Search for a target electron affinity among films with (11-20) faces

The electron affinity of 12 films with (11-20) faces is calculated one candidate at a time, with PBEsol in VASP, until one comes within 0.05 eV of 3.52 eV. Before these calculations, the structures had been relaxed with PBE.

Earlier calculations give the following values of band gap for the candidates.

| candidate | crystal structure | film | band gap (eV) |
|---|---|---|---|
| YAl6In2N9(11-20) | – | 10 Å, Y at the surface | 1.4 |
| In2BAs3(11-20) | P3m1 | 8.1 Å | 0.6 |
| Si3Ge(11-20) | P3m1 | 11.7 Å, H-capped | 1.1 |
| In2PN(11-20) | P3m1 | 9.7 Å | 0.3 |
| ZnTe(11-20) | wurtzite | 8.7 Å | 2.0 |
| AlInP2(11-20) | R3m | 8.1 Å | 1.4 |
| Al2CS(11-20) | R3m | 6.9 Å | 1.1 |
| SiGe(11-20) | R-3m | 7.9 Å, H-capped | 1.0 |
| SiC(11-20) | P-6m2 | 9.3 Å | 0.7 |
| Pb2SeS(11-20) | R-3m | 4.3 Å | 1.6 |
| AlInAsP(11-20) | R3m | 12.4 Å | 1.0 |
| CaTiTeO2(11-20) | P3m1 | 7.3 Å | 0.8 |

For films with (11-20) faces, a larger band gap has in earlier results usually been accompanied by a smaller electron affinity. The next candidate was selected accordingly.

Starting with YAl6In2N9(11-20), the calculated value is 2.63 eV. To raise the result, a candidate with a smaller band gap is selected: SiC(11-20) (0.7 eV), giving 4.37 eV. Since the result is too high, Si3Ge(11-20) is chosen next for its larger band gap of 1.1 eV. Its calculated value is 3.48 eV. This crystal is therefore the one sought.